We want the volume per atom of In2AsP (P-4m2) at 26.425 Å³, within 0.070 Å³, and need the biaxial strain in the (100) plane that gets us there. Method: LDA, program: VASP. The available settings are limited to -2, -1, 0, +1 and +2 %, and the answer must be sought among these.

We started at 0 % and got 26.110 Å³.

The value so far is too low. Since stretching a crystal usually gives it more volume, the next run uses +1 %, which gives 26.451 Å³.

Close enough to 26.425 Å³, so we're done.